Using SIESTA 5.4.2 at the AM05 level, we search for the strain along [010] under uniaxial stress at which NbAlO4 (C2/m) attains a band gap of 3.52 eV, to within 0.01 eV. The calculations employ structures relaxed in advance with r2SCAN. The search is restricted to the discrete settings -1.6, -0.8, 0, +0.8 and +1.6 %.

An initial run at 0 % yields 3.50 eV. As the result lies below the target and the direction of change is not yet known, a second calculation is carried out at -1.6 %. It gives 3.55 eV.

From a linear estimate through the last two points, the target should lie at roughly -0.64 %. At -0.8 %, the closest available setting, we obtain 3.52 eV. Agreement with 3.52 eV is thus achieved within the tolerance, concluding the search after three runs.